Screening point defects in crystals that contain carbon for a chosen change in volume per atom

The question is which of 14 point defects in crystals that contain carbon has a change in volume per atom of -0.50 %. A tolerance of 0.10 % is allowed. Each candidate is calculated one at a time with PBEsol in VASP.

Each candidate's distance to the site's neighbours was calculated before. The values are listed here.

<table>
<tr><th>candidate</th><th>crystal structure</th><th>defect</th><th>mean distance to neighbours (Å)</th></tr>
<tr><td>Hf2Ta3NbC6</td><td>P2/m</td><td>Mo-doped, cell of 24 atoms</td><td>2.2416</td></tr>
<tr><td>CaC2</td><td>C2/c</td><td>25% N</td><td>1.2230</td></tr>
<tr><td>TiMo3CN3</td><td>P3m1</td><td>O-doped, cell of 32 atoms</td><td>2.2114</td></tr>
<tr><td>Hf2SiC</td><td>Imm2</td><td>O-doped, cell of 32 atoms</td><td>2.1313</td></tr>
<tr><td>Hf2Al4C5</td><td>R-3m</td><td>N-doped, cell of 33 atoms</td><td>2.0477</td></tr>
<tr><td>SrFeCO2</td><td>P4/mmm</td><td>16.7% N</td><td>1.7883</td></tr>
<tr><td>Zr4HfCN4</td><td>R3m</td><td>25% P</td><td>2.6160</td></tr>
<tr><td>Si7SnC8</td><td>R3m</td><td>12.5% N</td><td>2.0597</td></tr>
<tr><td>Hf2CN</td><td>R-3m</td><td>6.25% Zr</td><td>2.3009</td></tr>
<tr><td>Nb2AlC</td><td>P6_3/mmc</td><td>N-doped, cell of 32 atoms</td><td>2.1588</td></tr>
<tr><td>Ti4C3N</td><td>Pm-3m</td><td>Zr-doped, cell of 32 atoms</td><td>2.2077</td></tr>
<tr><td>ZrTa2C3</td><td>P-3m1</td><td>Ti-doped, cell of 24 atoms</td><td>2.2149</td></tr>
<tr><td>W3Mo2P3C2</td><td>P3m1</td><td>25% Ta</td><td>2.4047</td></tr>
<tr><td>TaSiC2</td><td>P6_3mc</td><td>6.25% N</td><td>1.9928</td></tr>
</table>

The choice rests on earlier results for point defects in crystals that contain carbon. There, a larger distance to the site's neighbours mostly comes with a larger change in volume per atom. Hf2CN with 6.25% Zr is calculated first. Its change in volume per atom is 0.26 %. Too high. The next candidate needs a smaller distance to the site's neighbours. We take Ti-doped ZrTa2C3, at 2.2149 Å. The result is -0.61 %. This is too low. So a crystal with a larger distance to the site's neighbours comes next. That is Mo-doped Hf2Ta3NbC6, with a distance to the site's neighbours of 2.2416 Å. It gives -0.60 %. This crystal fits. The search is complete after three runs.